## Adjustment of the minimum direct gap of Na2HCl (R-3m) by variation of the biaxial strain in the (0001) plane

For Na2HCl (R-3m), the biaxial strain in the (0001) plane is to be found at which the minimum direct gap comes to 5.92 eV, with a tolerance of 0.01 eV. The runs are done with PBE0@PBE in GPAW. Prior to these calculations, the structures were relaxed with PBEsol. No settings other than -2.4, -1.6, -0.8 and 0 % are accessible for the runs.

First, -0.8 % is tried. This gives 5.96 eV. Too high a value is found, but one run does not show the direction. A second run at -1.6 % gives 6.01 eV. About -0.16 % is obtained as a linear estimate from the last two runs. 0 % is the nearest setting available, and 5.91 eV is found there. The target of 5.92 eV is reached within the tolerance. No further settings were tried.

A complete list of the runs described above is given in the following table, in order of execution.

```
strain (%)  minimum direct gap (eV)
-0.8                           5.96
-1.6                           6.01
0                              5.91
```